### Adjusting the biaxial strain in the (001) plane to set the strain normal to the plane of Zr4GeSb7 (Pm)

To determine at which biaxial strain in the (001) plane the strain normal to the plane of Zr4GeSb7 (Pm) comes to -0.4 % (within 0.1 %), we performed a series of PBEsol calculations with VASP 6.6.1. Runs can be carried out only at -1.6, -0.8, +0.8 and +1.6 %, with no intermediate settings.

At +1.6 %, the initial run returns -0.9 %. So far the value is too low. It is known that a crystal that is stretched in a plane usually gets thinner across it, and the search therefore continues with +0.8 %, for which we obtain -0.4 %. The value is within the tolerance, which ends the search.